# Screening point defects in crystals that contain selenium by change in volume per atom

We looked for a crystal among 12 point defects in crystals that contain selenium whose change in volume per atom is 3.87 %, within 0.20 %, calculating one candidate at a time using GFN1-xTB in tblite 0.8.0.

The distance to the site's neighbours of each candidate is known from earlier calculations and listed below.

```
candidate,crystal structure,defect,mean distance to neighbours (Å)
W4Se7S,Pm,14.3% Bi,2.891
W2Se3S,Cm,8.33% Nb,2.499
WSeS,R3m,"Te-doped, cell of 36 atoms",2.711
BeSe,zinc blende,"S-doped, cell of 54 atoms",2.154
W2Mo2SeS7,Cm,"Cl-doped, cell of 24 atoms",2.729
WMo3Se4S4,P3m1,6.25% As,2.573
MoSeS,P-3m1,"Re-doped, −3% biaxial strain in the (0001) plane, cell of 24 atoms",2.515
WSe2,P6_3/mmc,"As-doped, cell of 24 atoms",2.523
Be4Te3Se,P-43m,"As-doped, cell of 32 atoms",2.264
MoSe2,P6_3/mmc,"I-doped, cell of 24 atoms",3.060
W3MoSe5S3,P3m1,"Cl-doped, cell of 36 atoms",2.670
W4Se3S5,P3m1,"Mo-doped, cell of 36 atoms",2.490
```

The choice is guided by earlier results for point defects in crystals that contain selenium. In these, crystals with a larger distance to the site's neighbours mostly also have a larger change in volume per atom. The search begins with As-doped Be4Te3Se, which gives −1.68 %. The result lies below the target. We therefore moved to a larger distance to the site's neighbours and tried I-doped MoSe2 (3.060 Å), which gives 3.92 %. This crystal is the one we were looking for, so the search stops here.